This study searches for the biaxial strain in the (10-10) plane that brings the strain normal to the plane of SrGaSiH (P3m1) to 0.555 %, to within 0.100 %, using MS2 calculations in GPAW 26.7.0. Only the settings -2.4, -1.2, +1.2 and +2.4 % were available for the runs.

The first run, at -2.4 %, gives 1.113 %. At this point the result is too high. It is known that a crystal that is stretched in a plane usually gets thinner across it. This points the search toward +1.2 %, where the value is -0.535 %.

A straight line through the last two runs reaches the target at about -1.2 %. The nearest available setting is -1.2 %, which gives 0.548 %. Since this falls within the tolerance, the search is finished.

All runs are collected in the following table in the order in which they were carried out.

```
strain (%),normal strain (%)
-2.4,1.113
1.2,-0.535
-1.2,0.548
```